K2CO3 (P6_3/mmc): adjusting strain along [0001] under uniaxial stress to reach a required volume per atom

In this example, runs with PBE in VASP are made at different settings of strain along [0001] under uniaxial stress until the volume per atom of K2CO3 (P6_3/mmc) lies within 0.030 Å³ of 16.965 Å³. For this question, the available settings are -3, -1.5, 0, +1.5 and +3 % only.

A first calculation at 0 % gives 17.246 Å³. So far the value is too high. It is known that stretching a crystal usually gives it more volume. The search therefore moves to -1.5 %, with the result 17.098 Å³. A straight line through the last two runs reaches the target at about -2.8 %. The nearest available setting is -3 %, which gives 16.951 Å³. The result lies within the tolerance of the target value, and the search stops after three runs.